Calculations with PET-MAD-S 1.6 in UPET are used to find out at which biaxial strain in the (0001) plane the mean nearest-neighbour distance of Nb3CN2 (P-3m1) equals 2.209 Å, to within 0.001 Å. Calculations are possible at -2.4, -1.2, 0, +1.2 and +2.4 %. Settings in between these values are not covered.

The search starts at +2.4 %, where the result is 2.214 Å. So far the value is too high. It is known that stretching a crystal usually moves its atoms apart, and this points to +1.2 % as the next setting. The run there returns 2.209 Å. This result is within the tolerance, so the search ends here.